Among 11 point defects in crystals that contain selenium, which one reaches a change in volume per atom of -3.025 % within 0.200 %? PBE calculations in the unnamed plane-wave code test one candidate at a time. From earlier calculations, the candidates have the following values of distance to the site's neighbours:

| candidate | crystal structure | defect | mean distance to neighbours (Å) |
|---|---|---|---|
| CaHgGeSe3 | P-6 | In-doped, cell of 36 atoms | 2.53 |
| Cd2SnSe3 | P-3m1 | Sb-doped, cell of 24 atoms | 2.93 |
| ZnCd3SeS3 | Pmm2 | N-doped, cell of 32 atoms | 2.14 |
| ZnCdSeS | Pmm2 | As-doped, cell of 32 atoms | 2.52 |
| Zn3SeS2 | P3m1 | Bi-doped, cell of 48 atoms | 2.63 |
| HfPtSe2S2 | Imm2 | Bi-doped, cell of 24 atoms | 2.81 |
| KSbSe2 | P2/c | Te-doped, cell of 32 atoms | 2.82 |
| Zn2TeSe | P-4m2 | S-doped, cell of 32 atoms | 2.40 |
| CdSe | wurtzite | Te-doped, cell of 36 atoms | 2.82 |
| TeSe5 | P1 | P-doped, cell of 30 atoms | 2.30 |
| Cu2HgSnSe4 | I-42m | 12.5% Mn | 2.53 |

Earlier results for point defects in crystals that contain selenium show that those with a larger distance to the site's neighbours mostly have a larger change in volume per atom. This guides the choice among the candidates.

The first candidate is Te-doped KSbSe2, with a change in volume per atom of 1.324 %. This is too high, so the next candidate has a smaller distance to the site's neighbours: P-doped TeSe5, at 2.30 Å. It gives -3.092 %. This is the crystal that was looked for, and the search stops here.